Among 9 crystals that contain nitrogen, one with a density of states near the Fermi level of 0.39 states/eV per atom, within 0.01 states/eV per atom, is wanted. The calculations are done with PW91 in VASP 6.6.1, candidate by candidate.

The table below collects the volume per atom of the candidates, taken from earlier calculations.

\begin{tabular}{lrr}
\hline
candidate & structure & volume per atom (Å³) \\
\hline
ScN & rock salt & 11.5 \\
HfN & zinc blende & 14.8 \\
HfTiVN3 & P3m1 & 10.1 \\
Ta2RuN3 & P-6 & 11.5 \\
TaN & rock salt & 10.8 \\
ZrN & rock salt & 12.2 \\
Sr2N & R-3m & 29.9 \\
Ta2WN3 & P-6 & 11.4 \\
HfN & rock salt & 11.7 \\
\hline
\end{tabular}

Among crystals that contain nitrogen, earlier results suggest that the density of states near the Fermi level is mostly lower when the volume per atom is larger. The search makes use of this trend.

We begin with ZrN. Its density of states near the Fermi level comes out as 0.34 states/eV per atom.

That is too low. Moving to a smaller volume per atom, we take TaN, whose volume per atom is 10.8 Å³. Its result is 0.39 states/eV per atom.

Since this is close enough to 0.39 states/eV per atom, we have found the crystal and stop here after two runs.